Solving for biaxial strain in the (100) plane at a prescribed volume per atom of NaCdSb (Pnma)

For NaCdSb (Pnma), which biaxial strain in the (100) plane gives a volume per atom of 26.08 Å³ within 0.09 Å³? Calculations with r2SCAN in the unnamed code decide. Only the settings -2.4, -1.2, 0, +1.2 and +2.4 % are available for calculation.

At 0 %, the first run gives 26.93 Å³.

Result so far: too high. Known relation: stretching a crystal usually gives it more volume. Next setting accordingly: -2.4 %. Value: 26.07 Å³. The target is 26.08 Å³, and this result is within the tolerance. Total: two runs.